Task: find the biaxial strain in the (010) plane at which the volume per atom of Fe2CoPd (Cmmm) reaches 12.77 Å³, within 0.01 Å³. Each trial is a PET-OMat-S calculation in UPET 0.3.1. You may choose from -1, 0, +1 and +2 %, and no other settings are possible.

We start at 0 % and obtain 12.72 Å³. So far the result is too low, and it is known that stretching a crystal usually gives it more volume. The search therefore continues with +2 % and obtains 12.82 Å³. The last two runs, joined by a straight line, point to about +1.0 %. At +1 %, the nearest setting available, the result is 12.77 Å³. This result lies within the tolerance, and the search ends here.

For reference, here are the runs just described, listed in the order in which they were done.

| strain (%) | volume per atom (Å³) |
|---|---|
| 0 | 12.72 |
| 2 | 12.82 |
| 1 | 12.77 |